At which share of Sn replaced by Si does the mean nearest-neighbour distance of Sn (diamond) come to 2.8402 Å, within a tolerance of 0.0200 Å? This is established through calculations with PET-OMAD-S using UPET 0.3.1. Results can be obtained at 0, 37.5, 50, 87.5 and 100 %, and at no other settings.

The search begins at 87.5 %, where the result is 2.3932 Å. As the value is too low and the direction of change is not yet known, a second run at 100 % is performed, with a result of 2.3529 Å. The previous run departed further from the target. The search accordingly continues at 50 %, in the opposite direction, and returns 2.5952 Å. The last step went in the right direction but not far enough. The next run is therefore made at 37.5 %, further along, and gives 2.6363 Å. The last run approached the target but did not reach it. Continuing in the same direction, a calculation at 0 % returns 2.8272 Å. The value falls within the accepted tolerance, which brings the search to an end after five runs.